Finding the thickness of a film with (110) faces that gives CdTe (zinc blende) a chosen band gap

The question here is at which thickness of a film with (110) faces the band gap of CdTe (zinc blende) reaches 1.52 eV, within 0.01 eV. I answered it with PBEsol calculations in VASP. The set of possible settings is 6.9, 9.2, 11.5 and 13.8 Å, and no others can be run.

The first calculation is at 13.8 Å. The result is 1.23 eV.

The first result, taken at the outermost setting, was under the target. The search can only move one way from there, so 11.5 Å followed, giving 1.31 eV.

The direction of the last step was correct. It was just too small. A run further on, at 6.9 Å, gives 1.52 eV.

This result is within the tolerance of the target. The search ends here.